Among 11 crystals of space group P3m1, one with an effective electron mass of 0.424 mₑ, within 0.010 mₑ, is sought. Calculations with PW91 in GPAW 26.7.0 are run one candidate at a time. The structures used here were relaxed with PBE before these calculations were made.

For each candidate, earlier calculations provide the minimum direct gap. These values are given in the table.

```
candidate,minimum direct gap (eV)
Si5SnC6,2.5
CuAgBr2,0.4
Si7SnC8,2.4
Zn5Hg3S8,0.5
Sc5AlIn2N8,1.5
AlInB2N4,0.6
HgPbS2,0.8
Mg2Zn3Hg3S8,0.4
CdPbS2,1.9
MgZn2Hg3S6,0.3
Pb8Te3Se4S,1.0
```

Earlier results for crystals of space group P3m1 show a trend. Those with a larger minimum direct gap mostly have a larger effective electron mass. We use this to guide the choice.

We start with Sc5AlIn2N8, which gives 0.321 mₑ.

The result is below the target. The next choice is CdPbS2, with a larger minimum direct gap of 1.9 eV. It gives 0.422 mₑ.

The result is close enough to the target of 0.424 mₑ. This crystal is the answer, found after two runs.